## The minimum direct gap of ScGaO3 (P6_3/mmc) as a function of strain along [0001] under uniaxial stress, and where it hits the target

At which strain along [0001] under uniaxial stress does the minimum direct gap of ScGaO3 (P6_3/mmc) reach 3.093 eV, within 0.010 eV? We answer this with PBEsol calculations in Quantum ESPRESSO. We can only run the calculations at -2, -1, 0, +1 and +2 %.

First setting: 0 %. Result: 3.025 eV.

That is too low. One run does not show which way to go, so a second run follows at +2 %. It gives 2.889 eV.

A straight line through the last two runs reaches the target at about -1.0 %. The nearest available setting is -1 %, which gives 3.091 eV.

That result is close enough to the target of 3.093 eV, and we stop after three runs.